The mean nearest-neighbour distance of CdSe (zinc blende) should come to 2.6845 Å, within 0.0060 Å. I searched for the share of Se replaced by S that does this, using PBE in Quantum ESPRESSO 7.5. We can only run it at 0, 25, 50, 75 and 100 %.

I began with a run at 75 %. It came out at 2.5892 Å. That is too low. One run doesn't tell which way to go, so I ran a second one at 100 %. It gave 2.5709 Å. The last step moved away from the target. Next was 25 %, in the other direction. That gave 2.6248 Å. Still short of the target, though the direction was right. I tried 0 % next. The result was 2.6854 Å. This lies within the tolerance of the target. The search took four runs. Interpolating between runs, exactly 2.6845 Å would be reached at about 0.4 %.